Determination of the biaxial strain in the (0001) plane yielding a specified density for Al4GaInN6 (P3m1)

The question is at which biaxial strain in the (0001) plane the density of Al4GaInN6 (P3m1) comes to 4.520 g/cm³, within 0.008 g/cm³. It was answered by calculations with PET-OMat-S using UPET 0.3.1. No settings other than -0.75, 0, +0.75 and +1.5 % can be used in the calculations.

The search was begun at 0 %, where 4.470 g/cm³ was obtained. The result up to this point was too low. This, together with the fact that stretching a crystal usually lowers its density, led to -0.75 % being calculated next, and 4.522 g/cm³ was obtained. This lies within the tolerance, and the search was ended after two runs. Between the runs, exactly 4.520 g/cm³ is reached by interpolation at about -0.721 %.